This section determines the strain along [010] under uniaxial stress required for FeCoNi2B2 (Fmm2) to reach a transverse strain of -0.742 % within 0.070 %. All runs were performed in VASP at the PBEsol level. Calculations are available only at -2.4, -1.2, +1.2 and +2.4 %.

The first run, at -2.4 %, gave 0.780 %. As the result is too high and a crystal that is stretched in one direction usually shrinks across it, the search was moved accordingly. With +1.2 %, -0.363 % was obtained.

From a straight line through the last two points, the target is expected at approximately +2.4 %, so the nearest available setting, +2.4 %, was used next, giving -0.709 %. This lies within the tolerance, and the search was completed.